At which biaxial strain in the (010) plane would the strain normal to the plane of TiO2 (Pbca) come to 1.0 %, within 0.2 %? This was determined by MACE-MPA-0+D3(BJ) calculations in MACE. Calculations could be carried out only at -1.6, -0.8, +0.8 and +1.6 %.

A first calculation was made at −1.6 %. The result was 1.8 %. At this point the result was too high. It is known that a crystal that is stretched in a plane usually gets thinner across it. The search therefore moved to +0.8 %, which gave −0.9 %. The last two runs, joined by a straight line, pointed to about −0.89 %. At −0.8 %, the closest available setting, the result was 0.9 %. The result lay close enough to the target of 1.0 %, so the search stopped here.